**Picking one of the crystals of three elements by its minimum direct gap**

Here is our question. Which of 13 crystals of three elements has a minimum direct gap of 3.60 eV, within 0.10 eV? We calculate the minimum direct gap for one candidate at a time, using PBE in Quantum ESPRESSO. All structures had been relaxed in advance. That relaxation used PBEsol, a different method.

We already know the mean atomic mass of each candidate. They are shown in the table below.

| candidate | structure | mean atomic mass (u) |
|---|---|---|
| SrZrO3 | Pnma | 45 |
| Ga3InP4 | P-4m2 | 56 |
| Al7InN8 | P4/mmm | 26 |
| Pb5TeSe4 | C2/m | 148 |
| Sn2IF3 | Cmcm | 70 |
| ZrHfO4 | Cmmm | 56 |
| Pb5Te2S3 | R-3m | 139 |
| Sc3Ga2N5 | R-3m | 34 |
| Li2CuCl3 | P-3m1 | 31 |
| Al2Ga3Sb5 | R3m | 87 |
| Si3GeO8 | Pmmm | 24 |
| NaAgBr2 | R-3m | 73 |
| Cd3HgS4 | P3m1 | 83 |

Earlier work on crystals of three elements gives us a hint. If the mean atomic mass is higher, the minimum direct gap is mostly smaller. We follow this hint when choosing.

Let us begin with Al2Ga3Sb5. Its minimum direct gap is 0.31 eV. The target is higher than this. We move to a crystal with a lower mean atomic mass. That is Si3GeO8, at 24 u. The result is 3.98 eV. A linear estimate from the last two results places the target near a mean atomic mass of 31 u. The closest remaining candidate is Li2CuCl3, at 31 u, giving 2.53 eV. This falls short of the target. Next we look for a lower mean atomic mass. We take Al7InN8, whose mean atomic mass is 26 u. It yields 3.66 eV. Here we have found the crystal we were looking for. No more candidates need checking.